The aim is to find the biaxial strain in the (001) plane at which the volume per atom of MnFeNiPt (Pmmm) equals 12.61 Å³, within a tolerance of 0.02 Å³. The calculations use PBEsol in VASP 6.6.1. The set of settings at which calculations were possible is limited to 0, +1, +2 and +3 %.

The first calculation, at 0 %, gives 12.25 Å³. The search has so far produced a value that is too low. As stretching a crystal usually gives it more volume, the next run is made at +1 %, which returns 12.37 Å³. A straight line through the preceding two runs meets the target at approximately +3.0 %. Since +3 % is the nearest setting available, the calculation is made there, giving 12.60 Å³. The result is therefore within the tolerance, and the search concludes.